We want the biaxial strain in the (100) plane at which the density of In8Sb3As5 (Pm) comes to 5.15 g/cm³, give or take 0.02 g/cm³, and we are finding it with PBE in VASP 6.6.1. For now, the set of settings we can run is limited to -1.5, 0, +1.5 and +3 %.

At -1.5 %, the starting point, the result is 5.46 g/cm³. Our current value is too high, and stretching a crystal usually lowers its density. That tells us which side to search, so the next setting was +1.5 %, giving 5.24 g/cm³.

A linear estimate from the last two runs points to about +2.7 %. The nearest available setting is +3 %, and it gives 5.14 g/cm³. That result falls inside the tolerance, which completes the search.